## Search over biaxial strain in the (001) plane for a chosen minimum direct gap of Mg3ZnO4 (Pm-3m)

At which biaxial strain in the (001) plane does the minimum direct gap of Mg3ZnO4 (Pm-3m) come to 4.669 eV, within 0.020 eV? The search answers this with HSE06@PBE calculations in GPAW. The crystal structures had been relaxed with PBE before these calculations. Calculations are available only at -1.6, -0.8, 0, +0.8 and +1.6 %.

The starting point is 0 %. There the value is 4.872 eV. The target is lower than this. To learn which way to go, a second run is made at +1.6 %. It yields 4.663 eV. The result matches the target of 4.669 eV within the tolerance. No further run is needed. Interpolation between the runs puts exactly 4.669 eV at about +1.554 %.